The biaxial strain in the (100) plane is varied until the volume per atom of NiPtSiGe (Pmn2_1) comes to 14.75 Å³, within 0.01 Å³. The runs use MACE-MPA-0 in MACE 0.3.16. The available settings are 0, +0.75, +1.5 and +2.25 %, and no others can be run.

The search starts at +2.25 %. The result is 14.82 Å³. The current result is too high, and stretching a crystal usually gives it more volume. The search therefore continues with +1.5 %, which gives 14.75 Å³. This result is close enough to the target, so no further run is needed.